This protocol describes a search for the pressure at which the volume per atom of CaCl2 (rutile) equals 25.5 Å³ within 0.2 Å³. All runs use MACE-MPA-0 in MACE 0.3.16. No settings other than 0, 1.5, 3 and 6 GPa can be used for a run.

At 0 GPa, the first calculation gives 29.3 Å³.
Known from physics: pressure lowers the volume per atom. With the current value too high, the search moves to 1.5 GPa and obtains 28.0 Å³.
The last two runs, joined by a straight line, point to roughly 4.4 GPa. At 3 GPa, the nearest setting available, the result is 27.0 Å³.
Drawing a straight line through the last two results, we expect the target near 5.2 GPa. The closest setting we can use is 6 GPa. It gives 25.4 Å³.
The target is reached within the tolerance after four runs, and the search is complete.